Runs with PBE in CP2K 2026.2 were used to locate the thickness of a film with (110) faces at which the density of states near the Fermi level of W (bcc) equals 0.751 states/eV per atom to within 0.010 states/eV per atom. Calculations can only be done at 4.5, 6.8, 9 and 11.3 Å.

The first run is at 6.8 Å and gives 0.894 states/eV per atom.
That is too high, and one run does not show which way to go, so the second run is at 4.5 Å. It gives 0.970 states/eV per atom.
The last step went the wrong way, so the next run is at 11.3 Å, on the other side. It gives 0.709 states/eV per atom.
With the target between the values at 6.8 Å and 11.3 Å, the next setting is 9 Å. The result there is 0.752 states/eV per atom.
The value is acceptably close to 0.751 states/eV per atom, so no further runs are needed.